This page follows a search among 8 crystals that contain tantalum for an elastic constant C33 of 241.33 GPa, within 20.00 GPa. Each candidate gets its own PET-OMAD-S calculation in UPET 0.3.1.

The table below lists the formation energy of each candidate from earlier calculations.

| candidate | formation energy (eV/atom) |
|---|---|
| ZrTaSi (P4/nmm) | -0.76 |
| Zr2TaC2N (P3m1) | -1.18 |
| TaNb2Ru3 (P4/mmm) | -0.22 |
| ScTaInC (P6_3mc) | -0.62 |
| TaNb3V2N6 (P-62m) | -1.33 |
| Ta2V2CN (P3m1) | -0.77 |
| TaVN2 (P-6m2) | -1.33 |
| Ta3Al5 (P4/mmm) | -0.22 |

Among crystals that contain tantalum, a higher formation energy mostly goes with a lower elastic constant C33, according to earlier results. This guides which candidate we try. We begin with ZrTaSi and obtain an elastic constant C33 of 302.38 GPa. Since the value is too high, we try ScTaInC, which has a higher formation energy (-0.62 eV/atom). It gives 233.86 GPa. The search ends with ScTaInC, which gives 233.86 GPa.